We search among 13 crystals of three elements for one with a volume per atom of 31.8 Å³ within 0.6 Å³, computing one candidate after the other with r2SCAN+D3(BJ) in VASP 6.6.1. Each candidate comes with a known mean atomic mass, listed below.

| candidate | structure | mean atomic mass (u) |
|---|---|---|
| Sb4Te5Se | P2/m | 120 |
| SnSeS | P2/m | 77 |
| SiGeS4 | I4_1/a | 38 |
| ZrSnSe4 | C2/m | 88 |
| SbSCl | Pnma | 63 |
| MgGeP2 | R-3m | 40 |
| Sb2Te2Se | R3m | 116 |
| RbHgBr3 | cubic perovskite | 105 |
| ZnGa2S4 | I-4 | 48 |
| NbSnS4 | P3m1 | 57 |
| VMo3S8 | Pmm2 | 50 |
| AlBN2 | P-6m2 | 16 |
| NbBiC2 | P6_3mc | 81 |

Among crystals of three elements, a higher mean atomic mass mostly goes with a larger volume per atom, according to earlier results. This guides our choice of candidates.

MgGeP2 comes first. Its volume per atom is 17.3 Å³. Too low, so we turn to a higher mean atomic mass and pick Sb2Te2Se (116 u). The result is 30.6 Å³. Since the value is too low, we choose Sb4Te5Se, with a higher mean atomic mass of 120 u, and obtain 31.8 Å³. This meets the target 31.8 Å³, so this crystal is the one we look for. The search ends after three runs.